Which of 16 crystals of three elements has a maximum zone-centre phonon frequency without LO shift of 152 cm⁻¹, within 20 cm⁻¹? The maximum zone-centre phonon frequency without LO shift is calculated for one candidate at a time with HSE06 in the unnamed code.

The mean nearest-neighbour distance of each candidate, known from earlier calculations, is listed below.

```json
[
  {"candidate": "TaWGe (P4/nmm)", "mean nearest-neighbour distance (Å)": 2.63},
  {"candidate": "ZrTiC2 (P-3m1)", "mean nearest-neighbour distance (Å)": 2.25},
  {"candidate": "NbCo2Rh (P4/mmm)", "mean nearest-neighbour distance (Å)": 2.60},
  {"candidate": "Al2NiPt (Heusler)", "mean nearest-neighbour distance (Å)": 2.58},
  {"candidate": "CuInS2 (I-42d)", "mean nearest-neighbour distance (Å)": 2.38},
  {"candidate": "W3Mo2C5 (P-6m2)", "mean nearest-neighbour distance (Å)": 2.18},
  {"candidate": "YGaO3 (R-3c)", "mean nearest-neighbour distance (Å)": 2.01},
  {"candidate": "Sr2SiO4 (I4/mmm)", "mean nearest-neighbour distance (Å)": 2.02},
  {"candidate": "AlGaSe5 (I-4)", "mean nearest-neighbour distance (Å)": 2.45},
  {"candidate": "Fe2NiSn (F-43m)", "mean nearest-neighbour distance (Å)": 2.61},
  {"candidate": "CsPbBr3 (Pnma)", "mean nearest-neighbour distance (Å)": 3.13},
  {"candidate": "BaNiCu2 (R3m)", "mean nearest-neighbour distance (Å)": 2.59},
  {"candidate": "Mg5ZnTe6 (P-31m)", "mean nearest-neighbour distance (Å)": 2.94},
  {"candidate": "Ti2TaW5 (I4/mmm)", "mean nearest-neighbour distance (Å)": 2.75},
  {"candidate": "CuAu2Sn3 (R-3c)", "mean nearest-neighbour distance (Å)": 2.71},
  {"candidate": "NbW4Mo (C2/m)", "mean nearest-neighbour distance (Å)": 2.74}
]
```

Among crystals of three elements, a larger mean nearest-neighbour distance has mostly gone with a lower maximum zone-centre phonon frequency without LO shift in earlier results. The choice of candidates follows this rule.

For CuAu2Sn3, the first candidate, the maximum zone-centre phonon frequency without LO shift comes out as 201 cm⁻¹. To lower the result, Ti2TaW5, with a larger mean nearest-neighbour distance of 2.75 Å, is calculated next: 297 cm⁻¹. The result for Ti2TaW5 moved away from the target, against the rule of thumb, so mean nearest-neighbour distance is not the only factor. To lower the result, Mg5ZnTe6, with a larger mean nearest-neighbour distance of 2.94 Å, is calculated next: 295 cm⁻¹. The value is too high. CsPbBr3 is calculated next, because its mean nearest-neighbour distance of 3.13 Å is larger. The result is 146 cm⁻¹. It is thus the crystal sought, found after four runs.